The aim is to establish, by PBEsol calculations in GPAW 26.7.0, the biaxial strain in the (001) plane at which the density of In2AsP (P-4m2) equals 5.132 g/cm³ to within 0.008 g/cm³. The settings that can be calculated are -1.2, 0, +1.2 and +2.4 %. Values in between cannot be run.

At -1.2 % the result is 5.290 g/cm³. The value so far is too high. Since stretching a crystal usually lowers its density, the next setting is 0 %, on the side this indicates. It gives 5.233 g/cm³. A straight line through the last two runs suggests +2.1 %. The nearest setting that can be used is +2.4 %, giving 5.130 g/cm³. This is within tolerance of the target, so the search ends after three runs.